The question here is at which biaxial strain in the (001) plane the density of Fe2Ni (I4/mmm) reaches 8.124 g/cm³, within 0.020 g/cm³. We'll answer it with PET-OMat-S calculations in UPET 0.3.1. We can only run it at -2, -1, 0, +1 and +2 %, so those are the settings to pick from.

Starting at −1 %, we get 8.377 g/cm³. So far the result is too high. The physics helps here: stretching a crystal usually lowers its density. Following that, we pick +1 %, which comes out at 8.189 g/cm³. If you draw a straight line through the last two points, it reaches the target near +1.7 %. So we go to +2 %, the closest available, and get 8.112 g/cm³. That's within the tolerance of the target, so we can stop here.

Here are all the runs from above, in the order we did them.

| strain (%) | density (g/cm³) |
|---|---|
| −1 | 8.377 |
| 1 | 8.189 |
| 2 | 8.112 |